Calculations with PET-MAD-S 1.6+D3(BJ) in UPET 0.3.1 were run one candidate at a time to find which of 16 crystals of two elements had an elastic constant C12 of 142 GPa, within 5 GPa. We started from the mean nearest-neighbour distance of the candidates, which earlier calculations had already provided, as given below.

```
candidate	structure	mean nearest-neighbour distance (Å)
MgBr2	R-3m	2.67
SrSe	rock salt	3.12
ZnO	zinc blende	1.96
ZrSe2	CdI2 type	2.69
InTe	P-6m2	2.82
TaN	I4_1md	2.20
MgCl2	R-3m	2.50
TaP	I4_1md	2.51
Si3N4	Fd-3m	1.80
Mg2Sn	antifluorite	2.90
Sn3N4	P31c	2.03
GeC	P3m1	1.97
Bi2Te3	R-3m	3.09
Sb2Te3	R-3m	3.02
InP	zinc blende	2.54
AuI	P4_2/ncm	2.65
```

We used a trend seen in earlier results for crystals of two elements: a larger mean nearest-neighbour distance mostly went with a lower elastic constant C12. The calculation for the first candidate, Sb2Te3, gave 17 GPa. The result was below the target, and we moved to a smaller mean nearest-neighbour distance with Sn3N4 (2.03 Å), which gave 90 GPa. That was too low, so a crystal with a smaller mean nearest-neighbour distance came next: Si3N4, whose mean nearest-neighbour distance was 1.80 Å. It gave 176 GPa. A linear estimate based on the last two results gave a mean nearest-neighbour distance of about 1.89 Å. ZnO, with 1.96 Å, came nearest of the candidates left and gave 139 GPa. With this result close enough to 142 GPa, the search among the crystals was complete.